### Looking for the right formation energy among crystals that contain bismuth

There are 8 crystals that contain bismuth to choose from, and the target is a formation energy of -0.315 eV/atom, within 0.070 eV/atom. Each candidate gets its own r2SCAN+rVV10 calculation in VASP.

As a starting point, here is the mean nearest-neighbour distance of each candidate from earlier calculations.

| candidate | structure | mean nearest-neighbour distance (Å) |
|---|---|---|
| ScGe2BiTe5 | R3m | 2.890 |
| GeBi2Sb2Te7 | P3m1 | 3.032 |
| ScGe2BiSe5 | R3m | 2.683 |
| AlBiO3 | cubic perovskite | 2.026 |
| GeBi2Se4 | R3m | 2.818 |
| AgBiTe2 | P4/mmm | 3.083 |
| ScGe2BiS5 | R3m | 2.557 |
| TaPb2BiO6 | Pmm2 | 2.084 |

Previous results offer a hint for crystals that contain bismuth: where the mean nearest-neighbour distance is larger, the formation energy is mostly higher too.

First up is TaPb2BiO6, with a result of -1.898 eV/atom.

Since the value is below the target, GeBi2Se4 follows, its mean nearest-neighbour distance of 2.818 Å being larger. It returns -0.332 eV/atom.

This is the crystal the search was looking for, found after two runs.